Using PET-OMat-S in UPET, we search for the biaxial strain in the (100) plane at which the mean nearest-neighbour distance of TiWO5 (Amm2) comes to 1.897 Å, allowing a deviation of 0.002 Å. The setting must come from the list -4.5, -3, -1.5 and 0 %, as these are the only values at which a run is possible.

We begin at 0 % and obtain 1.911 Å.

The value so far is too high. Since stretching a crystal usually moves its atoms apart, the next run moves to -1.5 %, which gives 1.898 Å.

The result is close enough to the target of 1.897 Å, so no further run is needed.